At which biaxial strain in the (010) plane does the strain normal to the plane of Y3BiSe2O4 (Amm2) reach 0.25 %, within 0.05 %? We answer this with PET-MAD-S 1.6 calculations in UPET 0.3.1. The accessible settings are restricted to -1, -0.5, +0.5 and +1 %.

A first calculation at +1 % returns -0.51 %. +0.5 % is chosen next because the value is too low and a crystal that is stretched in a plane usually gets thinner across it. This run gives -0.27 %. A linear estimate from the last two points places the target near -0.58 %. We run the closest setting, -0.5 %, and obtain 0.24 %. The search is complete after three runs, since this value matches the target within the tolerance.